Finding a crystal with a wanted formation energy among crystals that contain lutetium

The task is to find which of 10 crystals that contain lutetium comes to a formation energy of -2.8601 eV/atom, allowing 0.1000 eV/atom. The candidates are calculated with PBE in Quantum ESPRESSO 7.5, one at a time. From previous calculations, the mean nearest-neighbour distance is known for all of the candidates. These values are collected in the table.

```
candidate          mean nearest-neighbour distance (Å)
LuYAl2O6 (Pmma)                                 1.9604
LuInAg2 (Heusler)                               2.9926
LuAlGa2O6 (Cm)                                  1.8709
LaLuSe3 (P2_1/m)                                2.8115
LuSi2 (P6/mmm)                                  2.5798
LuYTi2O6 (P4/mmm)                               2.0921
LuAl3O6 (R-3)                                   1.9140
LuYO3 (I4/mcm)                                  2.1738
Lu2InN3 (Immm)                                  2.3402
NaLuO2 (I4_1/amd)                               2.2242
```

Among crystals that contain lutetium, a larger mean nearest-neighbour distance has mostly been found together with a higher formation energy in earlier results, so this helped decide which candidate to try next.

Starting with LuYAl2O6, the formation energy comes out as -3.2854 eV/atom. Since the result is below the target, a crystal with a larger mean nearest-neighbour distance is chosen next. This is LuYTi2O6, whose mean nearest-neighbour distance is 2.0921 Å, and it gives -2.8902 eV/atom. With this value inside the tolerance, this crystal is the one that was looked for.